## Pressure as a control on the minimum direct gap of CdF2 (fluorite)

At which pressure does the minimum direct gap of CdF2 (fluorite) reach 3.36 eV, within 0.01 eV? I answer this question with calculations using PBEsol in Quantum ESPRESSO. Calculations are available only at the following settings: 0, 4, 8 and 12 GPa.

The run at 4 GPa, with which I began, gives 3.42 eV. This is too high. Since one run does not tell me in which direction to move, I made a second run at 12 GPa, which gives 3.53 eV. A straight line through the last two runs reaches the target at about −0.4 GPa. The nearest available setting is 0 GPa, and there I obtain 3.36 eV. The result falls within the tolerance, and three runs were enough to reach it.

Every run mentioned above is listed in the next table, in the sequence in which I carried them out.

```
pressure (GPa)  minimum direct gap (eV)
4                                  3.42
12                                 3.53
0                                  3.36
```